# MgCu2SiO4 (P-3m1): the pressure that gives a chosen mean nearest-neighbour distance

This search looks for the pressure that gives MgCu2SiO4 (P-3m1) a mean nearest-neighbour distance of 1.839 Å, within 0.002 Å. All runs use SevenNet-0 in SevenNet. Calculations can be done for 0, 3, 6 and 9 GPa and for no other settings.

The first run is at 6 GPa. It gives 1.830 Å. The result is too low. From physics, pressure usually brings the atoms closer together. That points to 3 GPa as the next setting. 3 GPa gives 1.840 Å. This is within the tolerance. The search ends here.